For ScRu (CsCl type), we look for the pressure that brings the mean nearest-neighbour distance to 2.720 Å, allowing a deviation of 0.002 Å, and we do so by running PBEsol calculations in GPAW. In answering this, we are restricted to the settings at which a run can be made, namely 0, 2, 4, 6 and 8 GPa.

We begin at 0 GPa, where the calculation yields 2.743 Å.

So far the result is too high. Physics tells us that pressure usually brings the atoms closer together, and following that hint we move to 4 GPa, where the value comes out at 2.721 Å. Since this is within the tolerance of the target, the search ends at this point.